# CdS (zinc blende): finding the right share of Cd replaced by Mg for a target volume per atom

We want the volume per atom of CdS (zinc blende) at 22.931 Å³, within 0.090 Å³, and need the share of Cd replaced by Mg that gets us there. Method: PBEsol+D3(BJ), program: SIESTA. The available settings are limited to 0, 25, 50, 75 and 100 %, and the answer must be sought among these.

The first run, at 50 %, gives 23.368 Å³.

Too high so far. To see which direction helps, a second run at 75 %: 22.923 Å³.

Close enough to 22.931 Å³, so we're done.

Interpolated between runs, exactly 22.931 Å³ would come at roughly 74.6 %.